**Locating a crystal with a given Fermi velocity among crystals of space group Pmmm**

Among 11 crystals of space group Pmmm, we look for one with a Fermi velocity of 5.772 ×10⁵ m/s, within 0.200 ×10⁵ m/s. Each candidate is calculated in turn, using PBE in CP2K.

Earlier calculations give the following values of volume per atom for the candidates.

| candidate | volume per atom (Å³) |
|---|---|
| TiAlCoPt | 13.929 |
| TiTaW2 | 16.515 |
| ZrTiSi2 | 16.397 |
| CuPt3 | 14.927 |
| ScNbH2 | 11.720 |
| Ta2SiGe | 16.443 |
| TaNbMo2 | 16.934 |
| HfNbSi2 | 16.722 |
| TaNbW2 | 16.882 |
| TiTaMo2 | 16.469 |
| AlCoCu | 14.324 |

We choose with a rule drawn from earlier results for crystals of space group Pmmm: a larger volume per atom mostly means a higher Fermi velocity.

The first candidate is CuPt3, with a Fermi velocity of 2.632 ×10⁵ m/s. The result lies below the target. We therefore move to TaNbMo2, with a larger volume per atom of 16.934 Å³, and obtain 6.671 ×10⁵ m/s. Fitting a straight line to the last two results gives a volume per atom of about 16.487 Å³ for the target. The best match left is TiTaMo2, with 16.469 Å³, and it gives 4.631 ×10⁵ m/s. A straight line through the last two results puts the target at a volume per atom of about 16.729 Å³. Of the candidates left, HfNbSi2 comes nearest (16.722 Å³), and it gives 5.353 ×10⁵ m/s. Since this falls short, we choose a candidate with a larger volume per atom, namely TaNbW2 (16.882 Å³). Its result is 6.585 ×10⁵ m/s. It is worth recording where this search finishes. The bounds on the volume per atom are 16.722 Å³ and 16.882 Å³, fixed by the results so far and by the guiding rule, and no untried crystal falls between them. The best we managed was 5.353 ×10⁵ m/s, for HfNbSi2, after five runs in total.